The lattice parameter a of TiAl (P4/mmm) as a function of pressure

At which pressure does TiAl (P4/mmm) reach a lattice parameter a of 2.760 Å, within 0.003 Å? We answer this with PBEsol calculations in Quantum ESPRESSO. Runs can only be done at 0, 2, 4, 6 and 8 GPa.

At 6 GPa, the first result is 2.752 Å. Next comes 4 GPa, chosen because pressure usually shortens the lattice parameters and the value so far is too low. This run gives 2.765 Å. Among the available settings, none meets 2.760 Å within the tolerance. The two neighbours 4 GPa and 6 GPa enclose it, with 4 GPa closest at 2.765 Å. Linear interpolation between their results gives about 4.8 GPa.